## Matching a target maximum zone-centre phonon frequency without LO shift within crystals of space group C2/m

Which of 15 crystals of space group C2/m has a maximum zone-centre phonon frequency without LO shift of 578.8 cm⁻¹, within 20.0 cm⁻¹? Maximum zone-centre phonon frequency without LO shift is calculated one candidate at a time with r2SCAN in the unnamed code.

Each candidate already has a calculated mean nearest-neighbour distance, listed below.

```
candidate	mean nearest-neighbour distance (Å)
Y2ScCu3O6	1.916
Li2CO3	1.540
Ba2Nb2O7	1.992
Sc2O3	2.032
SnO2	1.988
ZrIn2F6	2.125
BaW2S6	2.418
Zn3SnO4	2.112
YIn4N5	2.302
Y2ScAu3O6	2.076
TiO2	1.851
MgSb2O6	1.933
YGa4N5	2.064
Sn5PbSe6	2.990
YAl4N5	2.010
```

Among crystals of space group C2/m, a larger mean nearest-neighbour distance has mostly gone with a lower maximum zone-centre phonon frequency without LO shift in earlier results. The choice follows this. Run 1 is Li2CO3, with maximum zone-centre phonon frequency without LO shift at 1483.0 cm⁻¹. The result is too high, so BaW2S6 follows, its mean nearest-neighbour distance larger at 2.418 Å. Result 423.0 cm⁻¹. The last two results, joined by a straight line, reach the target at a mean nearest-neighbour distance of approximately 2.289 Å. The next candidate is therefore YIn4N5 (2.302 Å), giving 579.0 cm⁻¹. It is within tolerance, so this is the crystal sought.